Controlling the density of AlGaIn2O6 (Cm) with the biaxial strain in the (001) plane

We want to find the biaxial strain in the (001) plane at which the density of AlGaIn2O6 (Cm) reaches 5.85 g/cm³, within 0.01 g/cm³. To answer this, we run PBEsol calculations in VASP. For this question, results are available only for -0.75, 0, +0.75 and +1.5 %.

We start with 0 % and obtain 5.79 g/cm³. The result is too low. Physics helps with the next choice here: stretching a crystal usually lowers its density. Following this, we move to −0.75 %, which gives 5.85 g/cm³. The run at −0.75 % gives 5.85 g/cm³, close enough to 5.85 g/cm³, and the search ends after two runs.